Which biaxial strain in the (001) plane gives Cu2WS4 (P-42m) a volume per atom of 20.9 Å³, within 0.1 Å³? Runs with rev-vdW-DF2 in CP2K 2026.2 settle it. The search is limited to -3, -1.5, 0, +1.5 and +3 %, as runs at other settings are not possible.

The search starts at +1.5 %, with a result of 22.3 Å³. The value so far is too high. Since stretching a crystal usually gives it more volume, the next setting is 0 %. It gives 21.8 Å³. By a straight line through the last two points, the target lies at about −2.7 %. −3 % is the nearest setting and gives 20.9 Å³. This is within the tolerance of the target, so the search ends.